Which of 13 phosphorus-doped crystals has a substitution energy of 0.82 eV, within 0.10 eV? The substitution energy is calculated for one candidate at a time with PBEsol in VASP 6.6.1. Earlier calculations provide the change in volume per atom for every candidate, as given in the following table.

| candidate | crystal structure | defect | change in volume (%) |
|---|---|---|---|
| MgZn5Te3S3 | P3m1 | P-doped, cell of 36 atoms | -0.119 |
| GaInAs2 | R3m | P-doped, cell of 28 atoms | -0.808 |
| Hg5TeS4 | I-4m2 | P-doped, cell of 50 atoms | -1.529 |
| TaNb2N3 | P-6m2 | P-doped, cell of 24 atoms | 3.932 |
| ZrHfTiN3 | P3m1 | P-doped, cell of 24 atoms | 4.620 |
| TaAs | I4_1md | P-doped, cell of 36 atoms | -0.552 |
| MgCd2SeS2 | Cm | P-doped, −2.4% biaxial strain in the (11-20) plane, cell of 24 atoms | 0.252 |
| CrB | Cmcm | P-doped, cell of 24 atoms | 3.367 |
| TaNbC2 | Pmm2 | P-doped, cell of 32 atoms | 2.596 |
| Li3TaO4 | C2/c | P-doped, cell of 32 atoms | 8.016 |
| Mg2Zn2Te3Se | Pm | P-doped, +2% biaxial strain in the (001) plane, cell of 32 atoms | -1.393 |
| InCo3SnS2 | R-3m | P-doped, cell of 28 atoms | -1.804 |
| K3SbSe4 | R3c | P-doped, cell of 32 atoms | -0.394 |

Earlier results for phosphorus-doped crystals show that those with a larger change in volume per atom mostly also have a higher substitution energy. This relation guides the choice of the next candidate. The first candidate is P-doped Li3TaO4, with a substitution energy of 7.46 eV. Since the value exceeds the target, the next candidate has a smaller change in volume per atom. This is P-doped Mg2Zn2Te3Se (-1.393 %), which yields 1.66 eV. The value lies above the target. Moving to a smaller change in volume per atom, the next choice is P-doped InCo3SnS2 (change in volume per atom: -1.804 %), with the result 0.79 eV. This candidate satisfies the target within the tolerance, which completes the search after three runs.